# Finding the biaxial strain in the (0001) plane that gives AlInO3 (P6_3/mmc) a chosen minimum direct gap

For AlInO3 (P6_3/mmc), we search for the biaxial strain in the (0001) plane that brings the minimum direct gap to 2.656 eV, accepting any result within 0.009 eV. All runs use PBE+D3(BJ) in Quantum ESPRESSO. All calculations start from structures previously relaxed with PBEsol. Runs are available at -0.5, 0, +0.5 and +1 % and at no other settings.

A first calculation at −0.5 % returns 2.762 eV. With the first run at a limit of the range and its value too high, the remaining choices all lie on one side. The run at +0.5 % yields 2.672 eV. The last step did not go far enough, although its direction was right. A run further along, at +1 %, yields 2.629 eV. The target of 2.656 eV is bracketed by the results of the adjacent settings +0.5 % and +1 %, and neither result lies within the tolerance. This ends the search without a match. The best available is +0.5 %, with 2.672 eV, while a straight line between the two results gives about +0.69 % as the setting that would reach the target.